The aim was to find, among 14 crystals of three elements, a crystal with an electronic permittivity of 5.3 within 0.3. Calculations used PBEsol in VASP 6.6.1, one candidate after another.

Earlier calculations give the minimum direct gap of every candidate. These values are listed below.

| candidate | structure | minimum direct gap (eV) |
|---|---|---|
| Li2HCl | R-3m | 3.9 |
| ScInN2 | P-4m2 | 1.9 |
| Li2SO4 | Fddd | 6.1 |
| HfSnO4 | Pmmm | 2.0 |
| HfSnO4 | P-42_1m | 2.6 |
| AlGa3P4 | Amm2 | 1.5 |
| Y2Hf2O7 | C2/m | 4.5 |
| Si2CO6 | C2 | 6.3 |
| BaNa2S2 | P-3m1 | 3.0 |
| LiTaO3 | R-3c | 3.3 |
| ZnCN2 | I-42d | 3.9 |
| HfSnO4 | Pmmn | 1.9 |
| Th2TeN2 | I4/mmm | 1.5 |
| TiNF | half-Heusler | 2.3 |

For crystals of three elements, earlier results show that the electronic permittivity is mostly lower where the minimum direct gap is larger. The search made use of this.

We began with Li2SO4, which gives 2.6. To raise the result, we chose Y2Hf2O7, whose minimum direct gap is smaller (4.5 eV). This gives 3.7. A linear estimate places the target near a minimum direct gap of 2.2 eV. The closest remaining candidate is TiNF, with 2.3 eV, which gives 10.7. To lower the result, we chose Li2HCl, whose minimum direct gap is larger (3.9 eV). This gives 3.5. The linear estimate for the minimum direct gap is 3.5 eV. Among those left, LiTaO3 is closest, at 3.3 eV. Its value is 5.5. This crystal meets the target of 5.3, and the search ends.